For AlAgHg2S4 (I-42m), a minimum direct gap of 2.008 eV is wanted, within 0.050 eV. The thickness of a film with (100) faces that gives it is found from LDA calculations in CP2K. Relaxation of the structures was done beforehand, with HSE06. No settings other than 5.8, 8.6, 11.5 and 14.4 Å can be used for the runs.

The first run is made at 11.5 Å. It gives 1.150 eV. Too low a value is obtained. One run does not show the direction. A second run is therefore made at 5.8 Å, with 2.012 eV. The tolerance is met, so no further runs are needed.